Among 10 crystals of space group Pm, we searched for one with a mean nearest-neighbour distance of 2.796 Å, within 0.030 Å, calculating one candidate at a time with Quantum ESPRESSO 7.5 at the PBE+D3(BJ) level.

The table below gives the known mean atomic mass for all candidates.

```
candidate,mean atomic mass (u)
Sb2As2Te3Se3,101
Bi2Sb2Te3Se3,128
BiSb3Te6,134
Bi4S4I3Cl,115
AlGaAg2Se2O2,63
AlGaIn2Te2Se2,92
In4Te2SeS,103
SbAs3,87
InBiSb6Te12,129
Al2GaInN4,37
```

The choice among the candidates is guided by earlier results for crystals of space group Pm, in which a higher mean atomic mass mostly came with a larger mean nearest-neighbour distance.

Calculated first, In4Te2SeS has a mean nearest-neighbour distance of 2.670 Å. As the result is too low, Bi4S4I3Cl was taken next because of its higher mean atomic mass, 115 u, and it gives 2.802 Å. After two runs, Bi4S4I3Cl yields 2.802 Å, which satisfies the target.